**Finding the volume per atom at which Cr (bcc) reaches a given pressure**

Consider Cr (bcc). Calculations with BLYP in VASP are used to find the volume per atom at which its pressure equals 0.3 GPa, to within 1.0 GPa. The setting cannot be varied freely here, because results can be obtained at 11.458, 11.935, 12.413 and 12.89 Å³ and at no other values.

A first calculation at 12.413 Å³ yields -8.5 GPa. At this stage the value is too low. It is known that a smaller volume means a higher pressure, and so the setting 11.458 Å³ should bring the value closer to the target. The run gives 10.3 GPa. From a linear estimate through the last two runs, the target should lie near 11.97 Å³. The closest setting on offer is 11.935 Å³, which gives -0.1 GPa. That is close enough to 0.3 GPa to meet the tolerance, and the search is therefore finished.